# A target maximum zone-centre phonon frequency without LO shift among crystals of space group Cm

Question: which of 12 crystals of space group Cm has a maximum zone-centre phonon frequency without LO shift of 217.7 cm⁻¹, within 30.0 cm⁻¹? The maximum zone-centre phonon frequency without LO shift is calculated with PET-OMat-S in UPET, one candidate at a time. Each candidate's volume per atom, as found in earlier calculations, is given in the table.

| candidate | volume per atom (Å³) |
|---|---|
| W2MoSi5Ge | 13.9 |
| Sc2Ge2Te3Se2 | 27.4 |
| Si3Sn2C3 | 15.5 |
| Hf2CoNi3Si4 | 13.5 |
| TaCo3Cu2 | 12.3 |
| Ti2Nb3MoN6 | 10.4 |
| In2B5Sb5P2 | 19.6 |
| Al2B3P2N3 | 10.2 |
| Zn2Pb3Se2S3 | 28.1 |
| TaSi2C3 | 12.6 |
| TaVAl2O8 | 11.6 |
| Ni3Sn2Bi2 | 19.7 |

Since earlier results for crystals of space group Cm mostly pair a larger volume per atom with a lower maximum zone-centre phonon frequency without LO shift, the search is guided by the volume per atom.

Starting with Hf2CoNi3Si4, the calculation gives 505.1 cm⁻¹. Since the value is too high, the next candidate has a larger volume per atom: Ni3Sn2Bi2, with 19.7 Å³. Result: 205.5 cm⁻¹. With this result the target 217.7 cm⁻¹ is met, and this crystal is the answer.